Search over biaxial strain in the (0001) plane for a target volume per atom of InGeTe3 (R-3)

At which biaxial strain in the (0001) plane does InGeTe3 (R-3) reach a volume per atom of 30.4 Å³, within 0.1 Å³? This is determined by calculations with r2SCAN+D3(BJ) in VASP 6.6.1. No runs are provided outside the set -4.5, -3, -1.5 and 0 %.

Run 1: 0 %, result 31.8 Å³.

The current value is too high. Since stretching a crystal usually gives it more volume, the next setting is −3 %, which gives 30.5 Å³. That lies within the tolerance, so no further runs are made.